Picking a crystal by band gap among crystals that contain sulfur

Task: among 9 crystals that contain sulfur, find one with a band gap of 4.55 eV, within 0.10 eV. Each candidate is calculated separately with HSE06@PBE in GPAW 26.7.0. The crystal structures were relaxed beforehand with PBE, a different method from the one used for these values. For every candidate, the mean atomic mass is already available:

```
candidate	mean atomic mass (u)
Zr2PtSnS8 (C2/m)	62.7
Zn3Cd5S8 (Cm)	63.4
Pb4Se3S (Pm-3m)	137.2
CsYSO (Pmm2)	67.5
Sr2PtSO6 (I4/m)	49.8
Y2SO2 (P-3m1)	48.4
ZrSiGeS6 (P2)	42.7
Ca4Zr4S7O5 (P1)	41.5
SO2 (P4_32_12)	21.4
```

Among crystals that contain sulfur, earlier results show that a higher mean atomic mass mostly goes with a smaller band gap. We use this to choose the next candidate.

The search begins with Zn3Cd5S8, whose band gap is 2.15 eV.

With the value below the target, SO2 is chosen for its lower mean atomic mass of 21.4 u. It yields 4.52 eV.

Here the search ends, since this is the crystal we wanted.